### Selection of a candidate from crystals of three elements on the basis of density

We sought, among 11 crystals of three elements, a crystal with a density of 3.24 g/cm³, within 0.10 g/cm³. The density was calculated for one candidate at a time with GFN1-xTB in tblite 0.8.0.

Known values of mean atomic mass for the candidates are collected in the table below.

\begin{tabular}{lrr}
\hline
candidate & structure & mean atomic mass (u) \\
\hline
In4AsP3 & Pm & 78 \\
Ag2IBr & P4mm & 106 \\
W2SeS3 & Pmn2\_1 & 90 \\
FeB3N4 & P-6m2 & 18 \\
SiGe6Sn & Cm & 73 \\
SiGe4Sn & P3m1 & 73 \\
Ag2BrCl & R-3m & 83 \\
Ga3In4As7 & R3m & 85 \\
AlGa7As8 & Cm & 70 \\
Si6GeSn & P3m1 & 45 \\
Si3Ge12Sn & Pm & 67 \\
\hline
\end{tabular}

The choice of the next candidate draws on earlier results for crystals of three elements, in which a higher mean atomic mass was mostly accompanied by a higher density. We began with W2SeS3, obtaining a density of 8.60 g/cm³. The value lies above the target. The next candidate, Si6GeSn, has a lower mean atomic mass of 45 u and yields 3.20 g/cm³. The search thus ends with this crystal, whose value agrees with the target of 3.24 g/cm³ within the tolerance.